# Finding the biaxial strain in the (0001) plane that gives Sb2Te2S (R3m) the wanted density

The task was to determine the biaxial strain in the (0001) plane that brings the density of Sb2Te2S (R3m) to 6.311 g/cm³ within 0.004 g/cm³. I used LDA in CP2K 2026.2 for this. As it stands, we can compute results at -0.5, 0, +0.5 and +1 % and at no other settings.

A first run at 0 % gave a value of 6.285 g/cm³.

With the result too low, I relied on the fact that stretching a crystal usually lowers its density. That points towards -0.5 %, which gave 6.313 g/cm³.

As this is within the tolerance, no further runs were needed. The search took two runs in total.

If one interpolates between the runs, a value of exactly 6.311 g/cm³ corresponds to about -0.464 %.